For MgZnO2 (P3m1), the aim is a density of 4.202 g/cm³ within 0.007 g/cm³. The biaxial strain in the (0001) plane is varied, and each setting is calculated with PBEsol in VASP 6.6.1. The available settings for this search are -2, -1, 0, +1 and +2 %, so the answer has to be taken from these alone.

The initial setting is −2 %, and it gives 4.341 g/cm³. Because stretching a crystal usually lowers its density, a result that is too high tells us which side of the range to try next. We therefore choose −1 % and obtain 4.297 g/cm³.

Drawing a straight line through the two most recent points gives roughly +1.2 % for the target. The closest setting we can use is +1 %, and it yields 4.225 g/cm³. From a straight line through the latest two values, the target falls at roughly +1.6 %. Running the nearest setting, +2 %, gives 4.202 g/cm³. This lies within the tolerance, which completes the search.